Task: find which of 8 crystals of three elements had a band gap of 2.90 eV, within 0.10 eV. The band gap was calculated with r2SCAN in GPAW, one candidate at a time. The crystal structures had been relaxed with PBEsol before these calculations.

The mean atomic mass of each candidate was already known:

| candidate | structure | mean atomic mass (u) |
|---|---|---|
| TaNbO5 | Pm | 51 |
| AgBiO2 | R-3m | 87 |
| Al2GaN3 | P-3m1 | 28 |
| RbNbO3 | P4mm | 45 |
| CrNiSe2 | P-3m1 | 67 |
| Li8Te3S | Pm-3m | 39 |
| LiIO3 | P6_3 | 36 |
| TaWAs2 | Pmm2 | 129 |

Among crystals of three elements, a higher mean atomic mass had mostly gone with a smaller band gap in earlier results. The search was steered by this. The search began with TaNbO5. Result: 2.20 eV. Result too low. Moved to a lower mean atomic mass with LiIO3 (36 u): 3.69 eV. From a straight line through the last two points, the target lay at a mean atomic mass of about 44 u. RbNbO3, at 45 u, was the closest match left, and it gave 2.13 eV. Fitting a straight line to the last two results pointed to a mean atomic mass of about 41 u. Next was Li8Te3S, with 39 u, the nearest available. Result: 2.83 eV. The value fell within the tolerance, so the search ended with this crystal.